**Search among crystals that contain niobium for a given elastic constant C11**

To find which of 14 crystals that contain niobium has an elastic constant C11 of 199.11 GPa within 10.00 GPa, I calculated the candidates one by one using UPET 0.3.1 at the PET-MAD-S 1.6 level. The table below lists the formation energy of each candidate, taken from earlier calculations.

```
candidate	structure	formation energy (eV/atom)
Nb3N2	R-3m	-1.01
ZrNb4C2N3	R-3m	-1.05
Nb4P3C	P3m1	-0.77
Hf7Nb2	P-6m2	0.06
TaNbCN	P321	-0.83
Ta2Nb3VN6	P3m1	-1.35
TaNb3	Fm-3m	0.00
Zr3HfNb4N8	P-6m2	-1.66
NbAlRu2	P4/mmm	-0.63
Nb3Al2WC2	P3m1	-0.47
HfNbSi	P3m1	-0.19
HfNbN2	P4/mmm	-1.52
NbS	NiAs type	-1.10
Zr2Nb3C2N3	I4mm	-1.22
```

The choice was guided by earlier results for crystals that contain niobium, in which a higher formation energy mostly came with a lower elastic constant C11. A first calculation for Zr3HfNb4N8 gave 486.47 GPa. To bring the value down, I chose Nb3Al2WC2, whose formation energy is higher at -0.47 eV/atom. Its result was 335.81 GPa. This is too high, so I turned to a crystal with a higher formation energy: Hf7Nb2, whose formation energy is 0.06 eV/atom. It gave 198.61 GPa. That places the crystal within the tolerance, and the search among the candidates ended there.